Among 11 crystals of space group R-3m, a crystal is sought whose minimum direct gap is 1.1 eV ± 0.1 eV. Candidates are calculated one by one with r2SCAN+rVV10 in VASP 6.6.1. Structures: relaxed with PBE prior to these calculations.

The mean atomic mass of each candidate is already known and is listed below.

| candidate | mean atomic mass (u) |
|---|---|
| Y2O3 | 45.16 |
| LiScF4 | 21.31 |
| Si5GeN8 | 23.22 |
| Y6ScInN8 | 50.33 |
| Zr5SiN8 | 42.59 |
| HfSi5N8 | 30.78 |
| SiGe | 50.36 |
| Pb2SeS | 131.36 |
| HgPbS2 | 117.98 |
| ScGa6InN8 | 43.14 |
| Si5PbN8 | 32.83 |

Among crystals of space group R-3m, a higher mean atomic mass has in earlier results mostly gone with a smaller minimum direct gap. The choice of candidates follows this rule. The first candidate is LiScF4, with a minimum direct gap of 6.6 eV. Too high. Next: Pb2SeS, with a higher mean atomic mass (131.36 u). Result: 0.7 eV. From a straight line through the two latest results, the mean atomic mass sought is about 123.90 u, so HgPbS2, whose mean atomic mass of 117.98 u is nearest among those remaining, is calculated next. It gives 1.1 eV. The tolerance is met, and this crystal is the one looked for. The search took three runs.